A mean nearest-neighbour distance of 4.0078 Å is wanted, within 0.0500 Å. The candidates are 17 crystals of two elements. Each is calculated in turn, with TPSS in VASP 6.6.1. The table below gives the known mean atomic mass of every candidate.

\begin{tabular}{lrr}
\hline
candidate & structure & mean atomic mass (u) \\
\hline
In7Sb & P-6m2 & 116 \\
CsI & CsCl type & 130 \\
SiSn3 & R3m & 96 \\
MgO & rock salt & 20 \\
BaCl2 & fluorite & 69 \\
AlFe3 & Fm-3m & 49 \\
SnO2 & rutile & 50 \\
NbB2 & P6/mmm & 38 \\
MgPt & P2\_13 & 110 \\
HfS2 & Pca2\_1 & 81 \\
BeCo & CsCl type & 34 \\
Co2Cu & P4/mmm & 60 \\
Si3Ge5 & P3m1 & 56 \\
Co2Pd & P4/mmm & 75 \\
ZnS & wurtzite & 49 \\
MoN & rock salt & 55 \\
Ge5Sn & P3m1 & 80 \\
\hline
\end{tabular}

Among crystals of two elements, a higher mean atomic mass has mostly been found together with a larger mean nearest-neighbour distance. The choice of candidates is guided by this.

The search begins with In7Sb. It gives 3.3215 Å. The result is too low. A higher mean atomic mass is therefore sought. CsI is chosen (130 u), and it gives 4.0400 Å. The target of 4.0078 Å is met by this crystal. The search stops here.